Selection of crystals of space group P-6m2 that contain tellurium by formation energy

This search looked among 9 crystals of space group P-6m2 that contain tellurium for one with a formation energy of -0.486 eV/atom, within 0.060 eV/atom. Candidates were calculated one after another using PET-OMat-S in UPET 0.3.1. Earlier calculations had already given the mean nearest-neighbour distance for every candidate, as shown in the following table.

```json
[
  {"candidate": "Rb2HfCdTe4", "mean nearest-neighbour distance (Å)": 2.99},
  {"candidate": "Y2MgTe4", "mean nearest-neighbour distance (Å)": 2.89},
  {"candidate": "Zn2TeSe", "mean nearest-neighbour distance (Å)": 2.76},
  {"candidate": "Ca3Te2Se", "mean nearest-neighbour distance (Å)": 3.12},
  {"candidate": "Ba3Te2Se", "mean nearest-neighbour distance (Å)": 3.47},
  {"candidate": "Mn2TeSe", "mean nearest-neighbour distance (Å)": 2.74},
  {"candidate": "Na6SiTe", "mean nearest-neighbour distance (Å)": 2.97},
  {"candidate": "Sr3Te2Se", "mean nearest-neighbour distance (Å)": 3.29},
  {"candidate": "Ni2TeSe", "mean nearest-neighbour distance (Å)": 2.57}
]
```

Earlier results for crystals of space group P-6m2 that contain tellurium showed that those with a larger mean nearest-neighbour distance mostly had a lower formation energy. This guided the choice of candidates.

The first calculation, for Zn2TeSe, gave a formation energy of -0.250 eV/atom. To bring the value down, a larger mean nearest-neighbour distance was needed. Na6SiTe, with a mean nearest-neighbour distance of 2.97 Å, came next and gave -0.272 eV/atom. This was too high, so a crystal with a larger mean nearest-neighbour distance came next: Ca3Te2Se, with a mean nearest-neighbour distance of 3.12 Å. It gave -1.692 eV/atom. A straight line through the last two results put the target at a mean nearest-neighbour distance of about 2.99 Å. Of the crystals left, Rb2HfCdTe4 came nearest (2.99 Å), and it gave -0.576 eV/atom. The search ended without a match. Based on the results obtained and the rule that guided the search, the wanted crystal was expected to have a mean nearest-neighbour distance between 2.97 Å and 2.99 Å, but none of the untried candidates fell in that range. The closest result was that of Rb2HfCdTe4, at -0.576 eV/atom.